Which biaxial strain in the (100) plane puts the volume per atom of HfO2 (P2_1/c) at 11.641 Å³, allowing 0.020 Å³ either way? Runs with MACE-MPA-0 in MACE provide the answer. Runs were possible at a fixed set of values, namely -1.5, -1, -0.5 and 0 %.

We start at 0 %. The result is 11.754 Å³.
So far the value is too high. Physics tells us that stretching a crystal usually gives it more volume. That points the search toward -1 %. The run there gives 11.602 Å³.
The runs at -1 % and 0 % bracket the target. A run at -0.5 %, in between, gives 11.678 Å³.
The search stops here with no setting that fits. Neighbouring settings -1 % and -0.5 % give results on either side of 11.641 Å³. Neither is within the tolerance. Setting -0.5 % comes closest, with 11.678 Å³. Linear interpolation puts the target at around -0.74 %.

The table that follows sums up the runs, from first to last.

| strain (%) | volume per atom (Å³) |
|---|---|
| 0 | 11.754 |
| -1 | 11.602 |
| -0.5 | 11.678 |